In this exercise, the pressure is varied until the mean nearest-neighbour distance of Cr (bcc) equals 2.4218 Å within 0.0010 Å. The values are calculated with PET-OMAD-S using UPET. The search is restricted to the settings at which runs can be performed, namely 0, 2, 4, 6 and 8 GPa.

Starting at 0 GPa, we obtain 2.4341 Å. We know from physics that pressure usually brings the atoms closer together. With the present value too high, the appropriate next setting is 4 GPa, and the calculation there gives 2.4213 Å. The result therefore meets the target within the tolerance. In total, two runs were needed.